The target is a mean nearest-neighbour distance of 2.3720 Å for Ni2Pt2Si3Ge (Pm), to within 0.0004 Å. The setting varied is strain along [100] under uniaxial stress, and each run uses PBE in VASP 6.6.1. Of all possible settings, only -2, -1, 0, +1 and +2 % are covered by calculations.

The first run, at 0 %, gives 2.3693 Å. It is known that stretching a crystal usually moves its atoms apart. With the current value too low, the next run uses +1 % and yields 2.3720 Å. Here the result is close enough to 2.3720 Å to fall within the tolerance, which ends the search.